Finding the right share of Ga replaced by B for a target volume per atom of AlGaIn2Sb4 (Cm)

At what share of Ga replaced by B is the volume per atom of AlGaIn2Sb4 (Cm) equal to 31.79 Å³, within 0.20 Å³? We settle this with MACE-MPA-0 calculations in MACE. In this set of calculations, runs are possible at 0, 33.3, 66.7 and 100 % and nowhere in between.

At 0 %, the first result is 32.91 Å³. We started at the edge of the range and landed too high. From here the search can only go one way, so we try 66.7 %. This gives 30.82 Å³. Going by a straight line through the two latest runs, the target sits at about 36 %. We run at 33.3 % and obtain 31.86 Å³. So 33.3 % does it, with 31.86 Å³. That took three runs.